Search for a target elastic constant C11 among crystals of space group I-4

This section searches 11 crystals of space group I-4 for a crystal with an elastic constant C11 of 262 GPa, allowing a deviation of 8 GPa. Calculations with PET-MAD-S 1.6 in UPET are carried out for one candidate after another.

The following table summarizes the volume per atom of the candidates, as obtained in earlier calculations.

```
candidate   volume per atom (Å³)
Al4GaP5                   20.472
Al4GaAs5                  22.908
Ga5Sb4P                   26.902
AlPO4                     15.473
HfGe5N8                   11.923
Al4GaN5                   10.629
Al4GaSb5                  29.434
YInAg2H8                  10.949
Li2ZnSiS4                 19.349
Sc2TaVO8                  10.710
AlInAg2Te4                32.334
```

Among crystals of space group I-4, a larger volume per atom has mostly gone with a lower elastic constant C11 in earlier results, and the search makes use of this.

The first calculation is made for YInAg2H8 and yields 64 GPa. This is too low, so the next candidate should have a smaller volume per atom: Al4GaN5, with 10.629 Å³. It gives 331 GPa. This is too high, so the next candidate should have a larger volume per atom: Sc2TaVO8, with 10.710 Å³. It gives 265 GPa. This crystal meets the target of 262 GPa within the tolerance, and the search ends after three runs.